Which of these 14 crystals of space group P4/mmm that contain chlorine has an elastic constant C13 of 21 GPa, within 1 GPa? Each candidate is calculated in turn, with MACE-MPA-0 in MACE 0.3.16. The table lists the mean nearest-neighbour distance of each candidate. The values come from earlier calculations.

| candidate | mean nearest-neighbour distance (Å) |
|---|---|
| LuBi2ClO4 | 2.40 |
| In2ICl | 3.40 |
| YBi2ClO4 | 2.42 |
| Cs2BrCl | 3.70 |
| Li6BrClO2 | 2.13 |
| Na2BrCl | 3.11 |
| CsPbI2Cl | 3.29 |
| Na6IClO2 | 2.53 |
| Ag6IClO2 | 2.46 |
| Tl2ICl | 3.45 |
| CsBaI2Cl | 3.49 |
| MgZr2P3Cl | 2.59 |
| Cs2NaLaCl6 | 3.01 |
| K2WCl2F4 | 2.53 |

Among crystals of space group P4/mmm that contain chlorine, earlier results link the two properties. When the mean nearest-neighbour distance is larger, the elastic constant C13 is mostly lower. The choice follows this.

The search begins with Na2BrCl, whose elastic constant C13 is -2 GPa. Too low. Next comes a crystal with a smaller mean nearest-neighbour distance, LuBi2ClO4 (2.40 Å). Result: 31 GPa. Linear estimate from the last two results: a mean nearest-neighbour distance of about 2.62 Å. The nearest remaining candidate is MgZr2P3Cl (2.59 Å). Result: 21 GPa. The result is within the tolerance. The search ends with this crystal.